**Matching a required mean nearest-neighbour distance across crystals that contain tin**

Among 10 crystals that contain tin, the crystal with a mean nearest-neighbour distance of 2.599 Å, within 0.020 Å, was searched for by calculating candidates individually with PW91 in GPAW.

The mean atomic mass of every candidate is known in advance and is given in the following table.

```json
[
  {"candidate": "Fe3Sn (Fm-3m)", "mean atomic mass (u)": 71.6},
  {"candidate": "BaSnO3 (cubic perovskite)", "mean atomic mass (u)": 60.8},
  {"candidate": "Si3Sn (R3m)", "mean atomic mass (u)": 50.7},
  {"candidate": "SrSnO3 (cubic perovskite)", "mean atomic mass (u)": 50.9},
  {"candidate": "Li2AuSn (F-43m)", "mean atomic mass (u)": 82.4},
  {"candidate": "CuAuSnBi (P3m1)", "mean atomic mass (u)": 147.1},
  {"candidate": "SnS (rock salt)", "mean atomic mass (u)": 75.4},
  {"candidate": "SrCaSn2O6 (P4/mmm)", "mean atomic mass (u)": 46.1},
  {"candidate": "AgPdSnSb (P3m1)", "mean atomic mass (u)": 113.7},
  {"candidate": "SiGe4Sn3 (P-43m)", "mean atomic mass (u)": 84.3}
]
```

For crystals that contain tin, previous calculations indicate that those with a higher mean atomic mass mostly also have a larger mean nearest-neighbour distance, and the next candidate was chosen on this basis.

1. We began with Si3Sn, for which the mean nearest-neighbour distance was calculated to be 2.430 Å.
2. With the result below the target, the search moved to Fe3Sn, whose mean atomic mass is higher at 71.6 u, and obtained 2.605 Å.

This crystal thus satisfies the target of 2.599 Å and concludes the search.